Among 13 crystals of two elements, which one has a Debye temperature equal to 144.91 K, to within 20.00 K? We answer this by calculating the Debye temperature of candidates in turn, using MACE-MPA-0 in MACE.

For every candidate the mean atomic mass is known beforehand, as listed here.

| candidate | structure | mean atomic mass (u) |
|---|---|---|
| Co3Pd | Cmmm | 70.8 |
| Re3Mo | Pmm2 | 163.6 |
| Al3Rh | Cu3Au type | 46.0 |
| Ni3Pd | Imm2 | 70.6 |
| Al4Rh3 | Cm | 59.5 |
| Mg4Ni3 | C2/m | 39.0 |
| TaB2 | I4_1/amd | 67.5 |
| Ti2Mo5 | C2/m | 82.2 |
| CuAg | R-3m | 85.7 |
| AlB2 | P6/mmm | 16.2 |
| Zn2Pt | antifluorite | 108.6 |
| FeNi2 | CdI2 type | 57.7 |
| Ta5Co11 | P4mm | 97.1 |

Previous results for crystals of two elements suggest that a higher mean atomic mass generally accompanies a lower Debye temperature. The choice of candidate is guided by this. For the first candidate, TaB2, we obtain a Debye temperature of 715.25 K. To bring the value down, we move to Zn2Pt, whose mean atomic mass of 108.6 u is higher. Its result is 148.92 K. This is the crystal we were looking for, so the search ends here.